# Selecting by electron affinity from a set of films that contain oxygen

Which of 14 films that contain oxygen has an electron affinity of 2.12 eV, within 0.20 eV? The electron affinity is calculated with PBEsol in CP2K 2026.2, one candidate at a time. These calculations start from structures that had already been relaxed with r2SCAN. We start from known values. The band gap of each candidate has been calculated before, and the table shows the results.

<table>
<tr><th>candidate</th><th>crystal structure</th><th>film</th><th>band gap (eV)</th></tr>
<tr><td>SiGeO4(001)</td><td>P-42_1m</td><td>16.7 Å</td><td>1.0</td></tr>
<tr><td>Li2SiO3(110)</td><td>Cmc2_1</td><td>4.7 Å</td><td>3.9</td></tr>
<tr><td>MgBi2O6(100)</td><td>P4_2/mnm</td><td>7.3 Å</td><td>0.7</td></tr>
<tr><td>LiBO2(010)</td><td>P2_1/c</td><td>8.7 Å</td><td>5.3</td></tr>
<tr><td>MgZnO2(11-20)</td><td>R3m</td><td>6.5 Å</td><td>1.9</td></tr>
<tr><td>MgHfIn2O6(11-20)</td><td>P-3m1</td><td>3.5 Å</td><td>2.1</td></tr>
<tr><td>Sr2PdO3(001)</td><td>Immm</td><td>12.7 Å</td><td>0.2</td></tr>
<tr><td>NbVO5(010)</td><td>Cm</td><td>9.3 Å</td><td>1.6</td></tr>
<tr><td>Sr2MgWO6(100)</td><td>I4/m</td><td>11.0 Å</td><td>1.9</td></tr>
<tr><td>LiHC2O2(010)</td><td>P-1</td><td>4.7 Å</td><td>2.8</td></tr>
<tr><td>Hf2N2O(100)</td><td>C2/m</td><td>4.4 Å</td><td>1.7</td></tr>
<tr><td>TiO2(11-20)</td><td>P6_222</td><td>9.5 Å</td><td>2.9</td></tr>
<tr><td>NbAlO4(001)</td><td>C2/m</td><td>6.2 Å</td><td>3.6</td></tr>
<tr><td>KClO3(010)</td><td>P2_1/m</td><td>8.4 Å</td><td>5.1</td></tr>
</table>

Among films that contain oxygen, a larger band gap mostly goes with a smaller electron affinity, according to earlier results. This helps us choose the next candidate.

A calculation for MgZnO2(11-20) comes first and yields 3.72 eV. The result is above the target. The next candidate should have a larger band gap, so we take NbAlO4(001) (3.6 eV) and obtain 3.26 eV. This is too high, so we turn to a crystal with a larger band gap: KClO3(010), with 5.1 eV. It gives 1.52 eV. The result is below the target. The next candidate should have a smaller band gap, so we take Li2SiO3(110) (3.9 eV) and obtain 1.75 eV. At this point the search stops without a match. From the results so far and the rule that guided the search, the crystal we want should have a band gap between 3.6 eV and 3.9 eV, yet none of the untried candidates falls in that range. The closest result came from Li2SiO3(110), with 1.75 eV.